For Zr2Pb4Sb2O13 (Imm2), the aim is to find the pressure at which the volume per atom comes to 14.196 Å³ within 0.040 Å³. Calculations with PBEsol, carried out in VASP, settle the matter. Runs are possible at no settings other than 0, 3, 6 and 9 GPa, so the question can be answered only to within the spacing of this set.

At 0 GPa, the starting point, the result is 14.472 Å³. It is known that pressure lowers the volume per atom. With the current value too high, this fixes the side on which the search must continue, and the run with 3 GPa returned 14.169 Å³. The value is within the tolerance, so the search stops at this point.